This section records a search for the biaxial strain in the (001) plane that brings the density of ZrTi3O8 (Immm) to 4.519 g/cm³, with a tolerance of 0.010 g/cm³. All runs use PBEsol in VASP 6.6.1. Calculations are available only at the following settings: -1, 0, +1 and +2 %.

Starting at 0 %, the result is 4.590 g/cm³.

Because stretching a crystal usually lowers its density, a value that is too high points the search towards +1 %, where the result is 4.515 g/cm³.

As this falls within the tolerance, the search is complete.

Between the runs, interpolation puts exactly 4.519 g/cm³ at about +0.95 %.